Finding the share of Ge replaced by C at which Si3Ge3N8 (Pm) reaches a given lattice parameter c

Problem: find the share of Ge replaced by C for which the lattice parameter c of Si3Ge3N8 (Pm) equals 7.28 Å within a tolerance of 0.04 Å. Calculations use r2SCAN in GPAW. Consider only 0, 33.3, 66.7 and 100 %, since runs at any other setting are not possible here.

The first run, at 33.3 %, gives 7.60 Å. The result exceeds the target. With only one run the direction is unknown, so we calculate at 0 % as well and obtain 7.85 Å. Drawing a straight line through the last two results puts the target near 76 %. The closest setting available is 66.7 %. It gives 7.30 Å. Since this agrees with the target 7.28 Å within the tolerance, the search stops here.

The complete sequence of runs is summarized below.

| share replaced (%) | c (Å) |
|---|---|
| 33.3 | 7.60 |
| 0 | 7.85 |
| 66.7 | 7.30 |